We seek, among 10 crystals that contain iron, a crystal whose product of resistivity and mean free path equals 8.0 ×10⁻¹⁶ Ω m² to within 0.2 ×10⁻¹⁶ Ω m², calculating the product of resistivity and mean free path of each candidate in turn with Quantum ESPRESSO using PBEsol.

The volume per atom of each candidate is known from earlier calculations and is listed in the following table.

```
candidate    structure  volume per atom (Å³)
FeN        zinc blende                 9.086
FeCo           WC type                 9.815
Fe2NiPt         I4/mmm                12.129
NbFe         CsCl type                13.907
AlFe         CsCl type                11.514
FeNi              R-3m                10.767
NbFe3            Fm-3m                12.318
YFe2Si2         I4/mmm                14.464
Nb3Fe            Fm-3m                15.427
FePd           WC type                13.275
```

For crystals that contain iron, earlier results show that the volume per atom and the product of resistivity and mean free path mostly rise together, with a larger volume per atom usually coinciding with a larger product of resistivity and mean free path, and the search made use of this.

1. The first calculation, for AlFe, returns 6.0 ×10⁻¹⁶ Ω m².
2. The value lies below the target, which points to a candidate whose volume per atom is larger. For NbFe3, with 12.318 Å³, the result is 15.5 ×10⁻¹⁶ Ω m².
3. Drawing a straight line through the two most recent results places the target at a volume per atom of roughly 11.683 Å³, which leads to Fe2NiPt (12.129 Å³) and a result of 8.0 ×10⁻¹⁶ Ω m².

The calculation for Fe2NiPt gives 8.0 ×10⁻¹⁶ Ω m², which meets the target, so three runs suffice.